Problem: at which strain along [100] under uniaxial stress does the volume per atom of HfNb3O8 (Cmmm) reach 12.411 Å³, within 0.007 Å³? Calculations with MACE-MPA-0 in MACE answer this. At settings other than -0.8, 0, +0.8 and +1.6 %, no runs are possible.

A first calculation at +1.6 % yields 12.509 Å³.

Known from physics: stretching a crystal usually gives it more volume. With the current value too high, the search moves to 0 % and obtains 12.414 Å³. Since this lies within the tolerance of the target value, no further runs are needed.